Finding the share of Se replaced by S that gives Bi2Se3 (Pnma) the wanted density

What we want is the share of Se replaced by S at which Bi2Se3 (Pnma) has a density of 7.0 g/cm³, give or take 0.1 g/cm³. To find it, we run PBEsol calculations in VASP 6.6.1. Our options for the calculation are 0, 33.3, 66.7, 83.3 and 100 %. Any answer has to be one of these.

We start at 83.3 % and get 7.2 g/cm³.

Higher than we want. A single run can't show the direction, so we take 100 % next and get 7.0 g/cm³.

Here the result is inside the tolerance, and the search is done after two runs.